The task is to find a strain along [010] under uniaxial stress for Hf5CN4 (C2/m). At that strain along [010] under uniaxial stress, the volume per atom should be 11.791 Å³, within 0.004 Å³. Calculations with PET-MAD-S 1.6 in UPET 0.3.1 answer this. The settings at which a calculation may be performed are restricted to -1.5, -1, -0.5 and 0 %.

Start at 0 %. The result is 11.825 Å³. So far the result was too high. It is known that stretching a crystal usually gives it more volume. That pointed to -1 % as the next setting. The run gave 11.764 Å³. The last two runs give a straight line. That line hits the target at roughly -0.56 %. So the next run is at -0.5 %. It yields 11.792 Å³. The target is met within the tolerance. That ends the search after three runs.